### WMoS4 (P-6m2): the pressure that gives a chosen lattice parameter c

At which pressure does the lattice parameter c of WMoS4 (P-6m2) come to 11.899 Å? The tolerance is 0.010 Å. Runs are done with PBE+D3(BJ) in the unnamed code. The available settings are 0, 0.5, 1 and 1.5 GPa. No others can be run.

The first run is at 0 GPa. It gives 12.116 Å. The value so far is too high. It is known that pressure usually shortens the lattice parameters. So the next setting is 1 GPa. It gives 11.961 Å. By a straight line through the last two results, the target lies near 1.40 GPa. 1.5 GPa is the closest setting available. It yields 11.898 Å. This lies within the tolerance. The search ends.